Searching among silicon vacancies for a prescribed defect formation energy

To identify, among 11 silicon vacancies, a crystal with a defect formation energy of 4.533 eV to within 0.500 eV, r2SCAN calculations in VASP are carried out for one candidate after another.

From earlier work, the outward shift of the neighbours is available for each of the candidates, and is collected in the following table.

| candidate | crystal structure | defect | mean outward shift of neighbours (Å) |
|---|---|---|---|
| SiC | P6_3mc | Si vacancy (site 2 of 3), cell of 47 atoms | 0.26 |
| WMoSiC | P3m1 | Si vacancy, cell of 35 atoms | 0.00 |
| W4Si7Ge | Amm2 | Si vacancy (site 5 of 5), cell of 23 atoms | -0.02 |
| Zr3SiO8 | P-43m | Si vacancy, cell of 47 atoms | 0.29 |
| HfTiSi4 | F222 | Si vacancy (14-fold site), cell of 35 atoms | -0.03 |
| Ta5Si3 | I4/mcm | Si vacancy (10-fold site), cell of 31 atoms | -0.01 |
| Si3Sn | Pmn2_1 | Si vacancy (next to 4 Si), cell of 31 atoms | -0.59 |
| SiO2 | P4_2/mnm | Si vacancy, cell of 23 atoms | 0.12 |
| Si | Cmcm | Si vacancy (site 2 of 3), cell of 35 atoms | -0.08 |
| SnSiO4 | P-42_1m | Si vacancy, cell of 23 atoms | 0.12 |
| Si2GeSnO8 | Cmm2 | Si vacancy (site 2 of 2), cell of 23 atoms | 0.13 |

In earlier results for silicon vacancies, the outward shifts of the neighbours and defect formation energies have mostly risen together, a larger outward shift of the neighbours usually meaning a higher defect formation energy. The selection follows this pattern.

First in line is the Si vacancy in SiO2, with a calculated defect formation energy of 14.989 eV. The next candidate, the Si vacancy in Si, has a smaller outward shift of the neighbours, namely -0.08 Å, since the last result was too high. Its value is 4.230 eV. After two runs, the Si vacancy in Si is found to meet the target of 4.533 eV, with 4.230 eV.